Search among crystals of space group R-3c for a specified mean nearest-neighbour distance

A crystal with a mean nearest-neighbour distance of 2.04 Å, within 0.04 Å, was searched for among 11 crystals of space group R-3c. To this end, the mean nearest-neighbour distance was computed with UPET, using PET-OMat-S, for one candidate at a time.

The table below summarizes the mean atomic mass of the candidates, which was known prior to the search.

```
candidate  mean atomic mass (u)
YAlO3                      32.8
RuH3                       26.0
LaScO3                     46.4
Al5Co                      32.3
LaAlO3                     42.8
SrSnO3                     50.9
ScCoO3                     30.4
Ru2O3                      50.0
Pd2RuBi3                  156.8
ScAlO3                     24.0
CoCO3                      23.8
```

Earlier results for crystals of space group R-3c show that those with a higher mean atomic mass mostly have a larger mean nearest-neighbour distance. This trend was used to guide the choice of candidates.

1. A value of 1.75 Å was obtained for the first candidate, RuH3.
2. The value being below the target, the next candidate was SrSnO3, which has a higher mean atomic mass (50.9 u). It gave 2.17 Å.
3. A straight line through the last two results put the target at a mean atomic mass of about 43.2 u. Of the candidates left, LaAlO3 came nearest, at 42.8 u, and gave 2.04 Å.

With this value, the crystal sought was found, and no further candidates were examined.